At which biaxial strain in the (110) plane does Hf2Ti3CN4 (I4mm) reach a density of 9.38 g/cm³, to within 0.02 g/cm³? This is settled by PBEsol calculations run in Quantum ESPRESSO. Available settings for the runs: -3, -2, -1 and 0 %, and no others.

A first run is made at 0 % and gives 9.10 g/cm³. Because stretching a crystal usually lowers its density, a value that is too low means stepping toward −2 %. Result: 9.39 g/cm³. That is within tolerance, so the search stops here. An exact 9.38 g/cm³ would lie at roughly −1.93 %, by interpolation between the runs.